The search seeks, among 10 crystals that contain sulfur, one with a minimum direct gap of 4.1 eV to within 0.1 eV, calculating each candidate in turn with r2SCAN in VASP. All structures are those obtained by prior relaxation with LDA.

The table lists the known mean atomic mass of every candidate.

```
candidate          mean atomic mass (u)
MgZn4S5 (R3m)                     44.61
SrS (rock salt)                   59.84
GeS2 (P3_221)                     45.58
FeAsS (P2_1/c)                    54.28
Na2H2SO (Pm)                      16.01
PbS (rock salt)                  119.63
In2Cu2Se3S (C2)                   78.21
Cs4WSO6 (P3)                      70.29
Mg6ZnCdS8 (Cmmm)                  36.26
Cd4HgSeS4 (I-4m2)                 85.74
```

In earlier results for crystals that contain sulfur, those with a higher mean atomic mass mostly showed a smaller minimum direct gap. Candidates are chosen with this in mind. Calculation begins with MgZn4S5, whose minimum direct gap is 3.0 eV. Too low, so the search turns to a lower mean atomic mass, choosing Na2H2SO (16.01 u), which gives 4.1 eV. This crystal meets the criterion, and the search concludes after two runs.